Here we look for the strain along [11-20] under uniaxial stress at which the uniaxial stress of ZrHfN2 (P-3m1) equals 3.3 GPa, within 0.7 GPa, based on r2SCAN calculations in VASP. Runs are available only at the following settings: -1.5, -0.75, +0.75 and +1.5 %.

A first run at −0.75 % yields −3.7 GPa.

Going to +0.75 % is the natural next step, because the value is too low and more stretching needs more tensile stress. The run at +0.75 % gives 3.5 GPa. That is within the tolerance, so the search ends here.